Looking for the right elastic constant C11 among crystals that contain lead

There are 11 crystals that contain lead to choose from, and the target is an elastic constant C11 of 44 GPa, within 4 GPa. Each candidate gets its own PET-OMAD-S calculation in UPET.

As a starting point, here is the volume per atom of each candidate from earlier calculations.

```json
[
  {"candidate": "La2Cu2SnPb", "structure": "P-6m2", "volume per atom (Å³)": 24.102},
  {"candidate": "MgPb2SeS2", "structure": "I4/mmm", "volume per atom (Å³)": 24.060},
  {"candidate": "PtRhPb4", "structure": "I422", "volume per atom (Å³)": 22.399},
  {"candidate": "CdPbSbP", "structure": "R3m", "volume per atom (Å³)": 31.427},
  {"candidate": "Si4Ge3Pb2C3", "structure": "P3m1", "volume per atom (Å³)": 18.187},
  {"candidate": "Cd2SnPb2S5", "structure": "R3m", "volume per atom (Å³)": 22.752},
  {"candidate": "Pb3SeS2", "structure": "I4/mmm", "volume per atom (Å³)": 26.645},
  {"candidate": "MgSnPbSe3", "structure": "P3m1", "volume per atom (Å³)": 25.035},
  {"candidate": "Y6GaPbC2", "structure": "P4/mmm", "volume per atom (Å³)": 22.552},
  {"candidate": "CaPbTe2", "structure": "P4/mmm", "volume per atom (Å³)": 32.496},
  {"candidate": "SiPb9", "structure": "R3m", "volume per atom (Å³)": 38.980}
]
```

Among crystals that contain lead, a larger volume per atom has mostly gone together with a lower elastic constant C11 in earlier results, and that pattern guides the search.

1. A calculation for Si4Ge3Pb2C3 opens the search and yields 152 GPa.
2. Too high, then. Next is CaPbTe2, whose volume per atom of 32.496 Å³ is larger, and it yields 69 GPa.
3. Joining the last two results with a straight line points to a volume per atom of roughly 36.806 Å³. That makes SiPb9, with 38.980 Å³, the next choice. It returns 45 GPa.

This is the crystal the search was looking for, found after three runs.